### The biaxial strain in the (0001) plane at which TaNbC2 (R-3m) reaches a target volume per atom

The question is which biaxial strain in the (0001) plane gives TaNbC2 (R-3m) a volume per atom of 10.84 Å³, within 0.01 Å³. It is answered by calculations with LDA, carried out in GPAW 26.7.0. Calculations are available only at the following settings: 0, +0.75, +1.5 and +2.25 %.

A first calculation at 0 % gives 10.74 Å³.

It is known that stretching a crystal usually gives it more volume. With the current value too low, the next run therefore uses +1.5 % and returns 10.94 Å³.

On a straight line through the two latest runs, the target falls at about +0.75 %. At +0.75 %, the nearest setting, the value is 10.84 Å³.

As this falls within the tolerance, the search is complete.